The question: which of 11 crystals that contain tungsten has a formation energy of −1.826 eV/atom, within 0.090 eV/atom? The formation energy is calculated with PBEsol in Quantum ESPRESSO, for one candidate at a time.

The mean atomic mass of each candidate is known in advance. Here it is.

| candidate | structure | mean atomic mass (u) |
|---|---|---|
| TiNiCuW | F-43m | 88.5 |
| WMo5N6 | C2/m | 62.3 |
| Nb3Al2WC2 | P3m1 | 67.6 |
| TaV2W | Heusler | 116.7 |
| HfW3O8 | C2/m | 71.5 |
| CoW2B2 | Immm | 89.6 |
| TiWSn4 | Fdd2 | 117.8 |
| BaSrNiWO6 | F-43m | 56.3 |
| Ti2NbW3N6 | P3m1 | 68.7 |
| NbWCN | Pm | 75.7 |
| Hf2VMn4W | R-3m | 101.4 |

In crystals that contain tungsten, mean atomic mass and formation energy mostly move together. Those with a higher mean atomic mass tend to have a higher formation energy. We choose with this in mind. First up is BaSrNiWO6, with a result of −2.363 eV/atom. That is too low. So we pick a crystal with a higher mean atomic mass: HfW3O8, whose mean atomic mass is 71.5 u. It gives −2.238 eV/atom. Too low. The next candidate should have a higher mean atomic mass. We take TiNiCuW (88.5 u), which gives 0.143 eV/atom. The last two results, joined by a straight line, point to a mean atomic mass of roughly 74.4 u. Next: NbWCN (75.7 u), result −0.427 eV/atom. After four runs, the search stops without finding the crystal. The results and the guiding rule point to a mean atomic mass between 71.5 u and 75.7 u. No candidate left untried lies in that interval. The nearest was HfW3O8, with −2.238 eV/atom.